This section describes a search over 11 crystals that contain tellurium. The target is a density of 6.8 g/cm³, with a tolerance of 0.2 g/cm³, and each density is computed with SCAN in VASP, one candidate at a time. For every candidate we already know the mean atomic mass, as listed below.

```
candidate          mean atomic mass (u)
Rb2TeI6 (Fm-3m)                     118
LaTeCl (P4/nmm)                     101
GaInHgTe4 (I-4)                     128
CaTe (rock salt)                     84
PtTe2 (Pa-3)                        150
HgTe (wurtzite)                     164
GaInTe2 (P4/mmm)                    110
Sn4PbTe5 (I4/mmm)                   132
MgHgTeSe (Pmm2)                     108
BiTe (rock salt)                    168
Ca2TeS (P4/mmm)                      60
```

Earlier results suggest a useful rule for crystals that contain tellurium: those with a higher mean atomic mass mostly have a higher density. The search followed this rule.

We start with BiTe, which gives 8.4 g/cm³. The result is above the target. We therefore pick PtTe2, whose mean atomic mass is lower at 150 u, and obtain 10.5 g/cm³. With PtTe2 the value went the wrong way, contrary to the rule of thumb. This shows that the mean atomic mass alone does not decide the result, and the search goes on. To bring the value down, we take CaTe, which has a lower mean atomic mass (84 u). This gives 4.3 g/cm³. The next candidate is chosen with a straight line through the last two results, which meets the target at a mean atomic mass of about 111 u. This is closest to GaInTe2 (110 u), which gives 6.6 g/cm³. This is the crystal we were looking for, so the search ends here.